The search concerns which of 14 indium-doped crystals has a substitution energy of 2.7 eV to within 0.2 eV. Candidates are evaluated one by one using PBE+D3(BJ) in GPAW 26.7.0.

The change in volume per atom of each candidate, as known from earlier calculations, is listed in the following table.

| candidate | crystal structure | defect | change in volume (%) |
|---|---|---|---|
| W2Mo2Se5S3 | P3m1 | In-doped, cell of 36 atoms | 2.15 |
| HfTe2 | CdI2 type | In-doped, cell of 27 atoms | 1.87 |
| GeSnSe4 | P-3m1 | In-doped, cell of 24 atoms | -2.33 |
| TiNbSn2S8 | P3m1 | In-doped, cell of 36 atoms | -0.51 |
| TaSnSe4 | P2/m | In-doped, cell of 24 atoms | -0.05 |
| ZrHfTeSe3 | Pm | In-doped, cell of 24 atoms | 0.65 |
| MoSeS | P3m1 | In-doped, cell of 36 atoms | 1.89 |
| TiSnTe4 | P3m1 | In-doped, cell of 24 atoms | -0.50 |
| ZrSnS4 | P3m1 | In-doped, cell of 24 atoms | -1.07 |
| TaWSe2S2 | P-6m2 | In-doped, cell of 24 atoms | 2.29 |
| TaWS4 | P-6m2 | In-doped, cell of 24 atoms | 2.10 |
| GaS | R-3m | In-doped, cell of 28 atoms | 1.38 |
| ZrSnSe4 | P2/m | In-doped, −3% biaxial strain in the (100) plane, cell of 24 atoms | -0.49 |
| NbWTe2Se2 | P-6m2 | In-doped, cell of 24 atoms | 2.17 |

In previous results for indium-doped crystals, the change in volume per atom and the substitution energy tend to rise together, so a larger change in volume per atom is taken to indicate a higher substitution energy when candidates are selected.

The search begins with In-doped GaS, for which a substitution energy of 0.3 eV is calculated.

As the result is too low, In-doped TaWSe2S2 is calculated next, its change in volume per atom of 2.29 % being larger. It yields 3.9 eV.

A straight line through the last two results places the target at a change in volume per atom of about 1.99 %. Of the remaining candidates, In-doped MoSeS (1.89 %) lies closest and gives 4.4 eV.

The value obtained for In-doped MoSeS does not follow the expected trend, suggesting that factors other than change in volume per atom play a role. Further candidates are calculated. A smaller change in volume per atom is sought next because the value is too high, and In-doped HfTe2, with a change in volume per atom of 1.87 %, gives 2.6 eV.

The target of 2.7 eV is thus met by this crystal, and no further candidates were examined.